Calculations with PBEsol in VASP are used to find the biaxial strain in the (010) plane at which the strain normal to the plane of V2SeS (Pmmn) comes to 1.17 %, within 0.10 %. Calculations can be run only at the settings -1.6, -0.8, +0.8 and +1.6 %, so the answer has to be taken from among these values.

At +1.6 %, the first run yields -1.13 %. It is known that a crystal that is stretched in a plane usually gets thinner across it. As the value obtained so far is too low, the search moves to +0.8 %, and the result there is -0.56 %. Following a straight line through the last two runs, the target lies near -1.63 %. The next run uses -1.6 %, the nearest setting, and gives 1.14 %. This is within the tolerance of the target, so the search ends after three runs.